Among 11 crystals that contain arsenic, we look for one with a volume per atom of 24.739 Å³, to within 0.300 Å³. Each candidate is calculated in turn, with r2SCAN+rVV10 in the unnamed code.

We start from the known mean atomic mass of each candidate:

| candidate | structure | mean atomic mass (u) |
|---|---|---|
| In3As2P | P3m1 | 87.5 |
| BaFe2As2 | I4/mmm | 79.8 |
| Ga2AsP | P3m1 | 61.3 |
| Li2BiAsO6 | R3 | 39.4 |
| PbAs2Te2Se2 | R-3m | 110.0 |
| Al3As2P | Imm2 | 43.6 |
| Y2Bi2AsCl | P3m1 | 117.7 |
| As2Se3 | Pnma | 77.4 |
| AlGaAsP | Pmm2 | 50.7 |
| Al3GaAs2P2 | R3m | 45.3 |
| In3As2P | Imm2 | 87.5 |

Among crystals that contain arsenic, a higher mean atomic mass mostly goes with a larger volume per atom, according to earlier results. That helps us pick the next candidate.

The first candidate is Y2Bi2AsCl, and its volume per atom comes out as 29.868 Å³. Too high, so we move to a lower mean atomic mass and try In3As2P (P3m1) (87.5 u), which gives 27.210 Å³. By a linear estimate, the target should sit at a mean atomic mass near 59.4 u. So we try Ga2AsP, whose mean atomic mass of 61.3 u is closest, and obtain 21.259 Å³. A linear estimate from the last two results points to a mean atomic mass of roughly 76.6 u. The closest remaining candidate is As2Se3, at 77.4 u, which gives 24.844 Å³. That is within the tolerance, so the search is over.